Finding the biaxial strain in the (100) plane that gives Al2Ga2InSb5 (Imm2) a chosen in-plane stress

Here we search for the biaxial strain in the (100) plane that gives Al2Ga2InSb5 (Imm2) an in-plane stress of -2.042 GPa, to within 0.200 GPa. The calculations are done with PBEsol, using VASP 6.6.1. To answer this, we work with a short list of settings: -2, -1, +1 and +2 %. No other settings can be used for the runs.

Our first calculation is at -1 %, and the result is -1.054 GPa. The value so far is too high. We know that more stretching needs more tensile stress, so the next setting should lie on the side this points to. We try -2 %, which gives -2.130 GPa. We have reached -2.042 GPa within the tolerance, and the search ends here. Interpolating between our results, we find that the value would be exactly -2.042 GPa at about -1.92 %.